We have 10 sheets that contain tin and want one whose ionisation energy is 7.03 eV, plus or minus 0.04 eV. One candidate at a time, we calculate it with r2SCAN in VASP. Before these calculations, the crystal structures had already been relaxed with PBE+D3(BJ).

Each candidate's band gap is already known from earlier calculations, and the table shows them.

```
candidate	form	band gap (eV)
HfSn2S6	2 layers	1.277
TiSn2S6	2 layers	0.820
ZrSnS4	2 layers	0.502
GeSnS4	2 layers	1.137
TiSn2Se6	single layer	0.000
SnO	4 layers	0.396
SnS2	parallel, S over Sn	1.657
Hf2TiSnS8	single layer	0.953
GeSn2Se6	2 layers	0.612
SnSe2	2 layers	0.937
```

Earlier results for sheets that contain tin show that those with a larger band gap mostly have a higher ionisation energy. That gives us a way to choose the next candidate.

So we try GeSnS4 first, and the ionisation energy is 6.75 eV.

Too low. We go to a larger band gap and take HfSn2S6, whose band gap is 1.277 eV. That gives 6.90 eV.

We're under the target, so the next candidate should have a larger band gap. SnS2 has 1.657 eV, and it comes out at 7.05 eV.

So this crystal is the match, and the search ends after three runs.